This example asks at which biaxial strain in the (0001) plane the volume per atom of SiGe5 (P3m1) equals 22.44 Å³, to within 0.07 Å³. We answer it by calculations in GPAW with PBEsol. Calculations are available only at the following settings: -2, -1, 0, +1 and +2 %.

Our starting point is -1 %, which gives 22.08 Å³.
The value so far is too low. Since stretching a crystal usually gives it more volume, the next setting should lie on the side this indicates, so we try +1 %. It gives 22.80 Å³.
Taking the last two runs and joining them with a straight line, we expect the target at roughly 0.0 %. The closest available setting, 0 %, gives 22.44 Å³.
That is close enough to 22.44 Å³, and the search stops after three runs.